For ScAl3O6 (R3), the aim is an effective electron mass of 0.40 mₑ, within 0.04 mₑ. The question is what share of Al replaced by In gets there, and PBEsol calculations in VASP 6.6.1 answer it. Here the choice is restricted: a run can be set up at 0, 33.3, 66.7 and 100 %, but nowhere else.

The first run, at 66.7 %, gives 0.32 mₑ.

Too low, then. To learn which way the value moves, a second calculation at 33.3 % follows, and it yields 0.41 mₑ.

Done: 33.3 % gives 0.41 mₑ, which meets the target after two runs.

For exactly 0.40 mₑ, interpolation between the runs gives a setting of about 37.0 %.